To find which of 12 crystals that contain titanium reaches a formation energy of -0.92 eV/atom within 0.10 eV/atom, the candidates are calculated one by one with MACE-MPA-0 in MACE.

Listed in the following table is the volume per atom of each candidate, as obtained in earlier calculations.

| candidate | structure | volume per atom (Å³) |
|---|---|---|
| La2TiCuO6 | Fm-3m | 12.266 |
| TiGaO3 | cubic perovskite | 11.941 |
| Ti7Al4Ag3 | P4mm | 16.598 |
| LaTiAlGeO6 | F-43m | 11.321 |
| TiIrSi | P-62m | 14.543 |
| TiAl8Au3 | C222 | 17.867 |
| Ti2NiSn | Ama2 | 16.390 |
| Ti4TaAl9Mo2 | Pmmm | 15.750 |
| Ti3VSi4 | Pmmm | 14.050 |
| TiCoCu2 | Pmmm | 12.755 |
| Ti2TaCN2 | P3m1 | 10.532 |
| Ti3WC4 | R-3m | 10.190 |

For crystals that contain titanium, earlier results indicate that a larger volume per atom usually comes with a higher formation energy. The search uses this as a guide.

Starting with Ti7Al4Ag3, the calculation gives -0.21 eV/atom.

Since the value is too high, a crystal with a smaller volume per atom is chosen next. This is TiIrSi, with 14.543 Å³, and it gives -0.95 eV/atom.

With this result inside the tolerance, the search among crystals ends after two runs.